# Target volume per atom of Al2Ga5As5P2 (R3m) via control of strain along [1-100] under uniaxial stress

This search determines the strain along [1-100] under uniaxial stress that brings the volume per atom of Al2Ga5As5P2 (R3m) to 23.72 Å³, within 0.03 Å³. Calculations use PBE and are performed in SIESTA. Runs are available only at the following settings: -1.5, 0, +1.5 and +3 %.

At 0 %, the calculated value is 23.33 Å³. As stretching a crystal usually gives it more volume, a value that is too low indicates on which side to continue. The next run uses +3 % and yields 23.73 Å³. The result agrees with the target of 23.72 Å³ within the tolerance. The search is complete after two runs.